For Ga2TeSe (R3m), we search for the pressure that brings the maximum zone-centre phonon frequency without LO shift to 298.1 cm⁻¹, allowing a deviation of 0.8 cm⁻¹. All runs use PBE+D3(BJ) in GPAW 26.7.0. Only the following settings are available for runs: 0, 1, 2 and 3 GPa.

The run at 0 GPa comes first and gives 292.4 cm⁻¹.
An initial calculation at the limit of the range gave a value below the target. Only settings in one direction are therefore left, and 1 GPa follows with 297.9 cm⁻¹.
Since this is within the tolerance, the search is finished after two runs.